We want to find the pressure at which AlN (wurtzite) has a density of 3.256 g/cm³, give or take 0.010 g/cm³. To get there we run CHGNet 0.3.0 calculations in the chgnet package. The settings we can run are 0, 3, 6, 9 and 12 GPa, and those are the only ones available to us.

The first run is at 0 GPa, and it gives 3.203 g/cm³.

Here the physics tells us where to go: pressure raises the density. Our value is too low, so we step to 6 GPa and get 3.302 g/cm³.

The linear estimate from the last two runs is about 3.2 GPa. We take 3 GPa, the nearest setting we have, which gives 3.251 g/cm³.

This result is close enough to the target of 3.256 g/cm³, which ends the search.